The band gap of Al3In2As3P2 (R3m) as a function of pressure

Target: a band gap of 1.603 eV for Al3In2As3P2 (R3m), within 0.020 eV. Setting: pressure. Method: HSE06+D3(BJ) in VASP 6.6.1. Before these calculations, all structures had been relaxed with r2SCAN. Calculations are available only at 0, 2, 4 and 8 GPa.

At 2 GPa, the result is 1.518 eV. This is too low. One run does not show which way to go. A second run at 4 GPa gives 1.431 eV.

The last two runs suggest, by a straight line, about 0.0 GPa. The closest setting we can use is 0 GPa. It yields 1.608 eV. The result lies within the tolerance. The search ends after three runs.